Here we search for the strain along the line at right angles to a shortest lattice vector under uniaxial stress at which the mean nearest-neighbour distance of TaMoSe4 (single layer) equals 2.5268 Å to within 0.0004 Å, using LDA in GPAW. The workflow supports runs at -2, -1, 0, +1 and +2 % and at no other settings.

We start at 0 %, which gives 2.5248 Å.

So far the result is too low. We know that stretching a crystal usually moves its atoms apart, and that points the search toward +2 %. The run with +2 % gave 2.5280 Å.

A linear estimate based on the last two runs gives about +1.3 %. The closest available choice is +1 %, which yields 2.5258 Å.

Neither +1 % nor +2 % gets within the tolerance of the target, although 2.5268 Å sits between their results and the two settings are neighbours. The closer result belongs to +1 %, at 2.5258 Å. Drawing a straight line between the two results, the target would be reached at about +1.5 %.